# Finding a crystal with a given band gap among crystals of space group Cm

The aim is to find a crystal among 9 crystals of space group Cm whose band gap is 3.15 eV, accurate to 0.10 eV. Candidates are run one at a time with mBJ in VASP. The crystal structures were relaxed beforehand with r2SCAN.

For every candidate, the mean atomic mass is known in advance and is listed below.

```
candidate	mean atomic mass (u)
YScGa4N6	41.4
YScAl4N6	27.2
TaNb5N6	60.8
YScIn4N6	56.4
Ge2Sb2Te3S2	92.9
AlGa2InO6	37.7
Al3InN4	31.5
Si5Ge	35.5
Pb7Te3Se3S	150.2
```

Among crystals of space group Cm, a higher mean atomic mass has mostly gone with a smaller band gap in earlier results. We use this to choose the next candidate.

1. For Si5Ge, the first candidate, the calculated band gap is 1.01 eV.
2. Too low, then, so we look for a lower mean atomic mass and pick YScAl4N6 (27.2 u). The result is 3.54 eV.
3. The last two results, taken on a straight line, reach the target at a mean atomic mass of approximately 28.5 u. The candidate closest to this value is Al3InN4 (31.5 u), for which the result is 3.21 eV.

This crystal is the one sought, which ends the search after three runs.